### Finding the biaxial strain in its plane that gives SnSeS (single layer) a set mean nearest-neighbour distance

The biaxial strain in its plane is sought at which the mean nearest-neighbour distance of SnSeS (single layer) comes to 2.6490 Å (tolerance 0.0020 Å). Method: PBEsol in GPAW. Runs can be made at -1.2, 0, +1.2 and +2.4 % only.

A first run at 0 % yields 2.6230 Å. Stretching a crystal usually moves its atoms apart. With the value too low, the search moves to +1.2 %, which gives 2.6354 Å. A linear estimate puts the target at about +2.5 %, so +2.4 % is next and gives 2.6479 Å. The target of 2.6490 Å is met within the tolerance, and the search stops here.